# Matching a desired band gap across crystals of space group R3

Calculations with VASP 6.6.1 at the B3LYP level were carried out candidate by candidate to find which of 12 crystals of space group R3 has a band gap of 4.2 eV within 0.1 eV. The geometries were taken from earlier relaxations performed with PBEsol.

Each candidate's mean atomic mass, known in advance, is listed below.

```
candidate   mean atomic mass (u)
AlIn3O6                     46.7
AlGa2InO6                   37.7
Na2GeTeO6                   34.2
Mg2TiSnO6                   31.1
Al2GaInO6                   33.5
ScAlIn2O6                   39.8
AlGaIn2O6                   42.2
ScAlGaBiO6                  44.7
ScGa2BiO6                   48.9
AlGaBi2O6                   61.1
La3ScO6                     55.8
Sc2AlGaO6                   28.3
```

Earlier results for crystals of space group R3 show that those with a higher mean atomic mass mostly have a smaller band gap. This guides the choice among the candidates.

1. Calculated first, Na2GeTeO6 has a band gap of 4.9 eV.
2. With the result above the target, we turned to AlGaIn2O6, whose mean atomic mass of 42.2 u is higher, and found 4.2 eV.

Since this lies within the tolerance, this crystal is the one that was looked for, and two runs were needed in all.